The task is to find the strain along [1-100] under uniaxial stress at which the volume per atom of WS2 (R3m) reaches 18.11 Å³, to within 0.01 Å³. Calculations with rev-vdW-DF2 in VASP are used to answer it. The settings that can be calculated are 0, +0.5, +1 and +1.5 %. Values in between cannot be run.

The first run, at 0 %, gives 17.96 Å³. The result stands too low, and stretching a crystal usually gives it more volume. On that basis +0.5 % is chosen next and gives 18.01 Å³. Drawing a straight line through the two most recent results puts the target near +1.50 %. At +1.5 %, the closest available setting, the result is 18.11 Å³. This meets the target of 18.11 Å³ within tolerance. The search is complete after three runs.

The runs described above are listed below in the order in which they were carried out.

```
strain (%)  volume per atom (Å³)
0                          17.96
0.5                        18.01
1.5                        18.11
```